This entry tracks a search over biaxial strain in the (0001) plane for AlInAs2 (R3m). The target is a minimum direct gap of 0.41 eV within 0.01 eV, and each run uses PBEsol in Quantum ESPRESSO 7.5. Runs can be done at -1, 0, +1 and +2 % only.

A first run is made at −1 % and gives 0.50 eV. With the starting run at the edge of the range and its value too high, all remaining candidates lie on one side. Result for 0 %: 0.49 eV. The value moved toward the target without reaching it. A run further along, at +2 %, returns 0.41 eV. Close enough to 0.41 eV. Done after three runs.